Searching crystals that contain arsenic for a chosen minimum direct gap

To find a crystal with a minimum direct gap of 5.55 eV, within 0.10 eV, among 14 crystals that contain arsenic, we calculate the minimum direct gap of the candidates one by one, with r2SCAN+rVV10 in VASP. For the structures themselves we relied on a previous relaxation with PBE+D3(BJ). The mean atomic mass is already known for each candidate, as listed below.

| candidate | mean atomic mass (u) |
|---|---|
| SrPbAsBr (Pmm2) | 112.4 |
| AlB5As3N3 (C2) | 29.0 |
| TaAsF8 (Cmmm) | 40.8 |
| AsI3 (R-3) | 113.9 |
| CuBiAsCl (R3m) | 95.7 |
| SbAsTe2Se (R3m) | 106.2 |
| Al2AsPO8 (P222) | 24.0 |
| MoAsBr (R3m) | 83.6 |
| As2O3 (P2_1/c) | 39.6 |
| VAsO5 (Pmn2_1) | 29.4 |
| AlB7As8 (Imm2) | 43.9 |
| ScVAs2Cl2 (Pm) | 52.8 |
| As2Te3 (C2/m) | 106.5 |
| Si3As2O9 (P6_3/m) | 27.0 |

We are guided by earlier results for crystals that contain arsenic, in which those with a higher mean atomic mass mostly show a smaller minimum direct gap.

We start with SbAsTe2Se, which gives 0.31 eV. Since the value is too low, we pick a candidate with a lower mean atomic mass. That is Si3As2O9, at 27.0 u, which yields 5.49 eV. This crystal satisfies the requirement, and we can stop after two runs.